The biaxial strain in the (001) plane is sought at which the density of Ba2HfTiO6 (P4mm) comes to 7.397 g/cm³ (tolerance 0.030 g/cm³). Method: PBEsol in GPAW. Runs are possible only at -3, -1.5, 0, +1.5 and +3 %.

Start at -3 %, which gives 7.511 g/cm³.

Stretching a crystal usually lowers its density. With the value too high, the search moves to 0 %, which gives 7.253 g/cm³.

Drawing a straight line through the last two results gives roughly -1.7 %. The closest setting, -1.5 %, yields 7.388 g/cm³.

The result is close enough to 7.397 g/cm³, so the search is complete after three runs.